### AlNi (CsCl type): solving for the strain along [110] under uniaxial stress at a wanted product of resistivity and mean free path

Calculations with PBEsol in VASP 6.6.1 were used to find the strain along [110] under uniaxial stress at which the product of resistivity and mean free path of AlNi (CsCl type) is 7.192 ×10⁻¹⁶ Ω m², within 0.004 ×10⁻¹⁶ Ω m². Only -2.4, -1.6, -0.8 and 0 % can be run, and nothing in between.

At 0 % the result is 7.298 ×10⁻¹⁶ Ω m². Too high at the extreme setting means the remaining settings are all on one side. The next run uses -0.8 % and returns 7.207 ×10⁻¹⁶ Ω m². That step went the right way but not far enough, so next is -1.6 %: 7.194 ×10⁻¹⁶ Ω m². This meets the target within the tolerance. Total: three runs.